Runs with SevenNet-0 in SevenNet 0.13.0 were used to locate the biaxial strain in the (0001) plane at which the volume per atom of Mn3CdTe4 (R3m) equals 34.001 Å³ to within 0.040 Å³. We can run the calculations at 0, +0.8, +1.6 and +2.4 % and at no other setting.

Starting at 0 %, the result is 33.253 Å³. So far the value is too low. The next setting follows from the fact that stretching a crystal usually gives it more volume, which points to +0.8 %. Its result is 33.498 Å³.

A linear estimate from the last two points puts the target near +2.44 %. The closest setting that can be run is +2.4 %, and it gives 33.998 Å³. That result is within the tolerance of the target, which ends the search.